### Identification of a crystal with a specified density of states near the Fermi level among crystals of space group P-6m2 that contain bromine

A crystal with a density of states near the Fermi level of 0.25 states/eV per atom, within a tolerance of 0.02 states/eV per atom, is sought among 8 crystals of space group P-6m2 that contain bromine. Calculations are performed one crystal at a time, with PBEsol in VASP.

The following values of volume per atom were taken from earlier calculations on the candidates.

```
candidate,volume per atom (Å³)
KTiPBr2,27.71
RbTiPBr2,28.92
TiNbBr2N2,17.68
NbRuBr2N2,17.06
Ni2AsBr,15.74
NbWBr2N2,15.15
Zn2PBr,21.54
Ba2Hf2Bi3Br3,31.67
```

Earlier results for crystals of space group P-6m2 that contain bromine show that those with a larger volume per atom mostly have a lower density of states near the Fermi level. This is used to guide the choice of candidates.

Ni2AsBr was calculated first and yielded 0.69 states/eV per atom.

To bring the value down, the search moved to a larger volume per atom: RbTiPBr2, with 28.92 Å³, gave 0.26 states/eV per atom.

This crystal reproduces 0.25 states/eV per atom within the tolerance and is therefore the one that was looked for.